The question considered here is which of 11 crystals that contain magnesium reaches a volume per atom of 22.6 Å³ to within 0.5 Å³. Calculations in UPET 0.3.1 with PET-OMat-S address it, candidate by candidate.

Each candidate is listed below together with its mean atomic mass, which is already known.

| candidate | structure | mean atomic mass (u) |
|---|---|---|
| MgZrHg6 | P-6m2 | 164.9 |
| Mg2Sn2PbS5 | I4/mmm | 65.4 |
| MgZnCd2TeS3 | P1 | 67.3 |
| MgHg3Te2Se2 | P3m1 | 129.9 |
| Mg3Cd3SeS5 | P3m1 | 54.1 |
| Mg3Cd3Sb4 | P-42m | 89.7 |
| MgZnCd2Te4 | I-42m | 103.1 |
| Mg2AgSn2 | I4_1/amd | 78.8 |
| Li7Mg | P-6m2 | 9.1 |
| MgZn3Cd4Te5Se3 | Pm | 96.6 |
| MgZrN2 | R-3m | 35.9 |

As earlier results for crystals that contain magnesium show, those with a higher mean atomic mass mostly have a larger volume per atom as well, and this relationship informs the order in which candidates are examined.

As the first candidate, Mg3Cd3Sb4 is calculated, yielding a volume per atom of 31.2 Å³. Since the result exceeds the target, the next candidate is chosen with a lower mean atomic mass. This is MgZrN2, with a mean atomic mass of 35.9 u, and its calculation yields 11.6 Å³. Linear estimation from the two latest results indicates a mean atomic mass of about 66.1 u. Of those remaining, Mg2Sn2PbS5 (65.4 u) is the nearest, and it gives 23.1 Å³. As this value is within the tolerance of the target, the search is concluded, and this crystal is the one sought.